Finding the biaxial strain in the (001) plane that gives Sc3CoC4 (Immm) a chosen density of states near the Fermi level

Using PBEsol in VASP 6.6.1, we look for the biaxial strain in the (001) plane that brings the density of states near the Fermi level of Sc3CoC4 (Immm) to 0.49 states/eV per atom, within 0.01 states/eV per atom. The runs are restricted to 0, +1.5, +3 and +4.5 %. No other settings can be used.

The first run, at +1.5 %, gives 0.40 states/eV per atom.

That is too low, and a single run does not show which way to go, so a second run is made at 0 %. It gives 0.38 states/eV per atom.

The direction was wrong. A run on the other side, at +3 %, gives 0.43 states/eV per atom.

Right direction, not far enough: the next run goes on to +4.5 % and gives 0.49 states/eV per atom.

The result lies within the tolerance, which ends the search after four runs.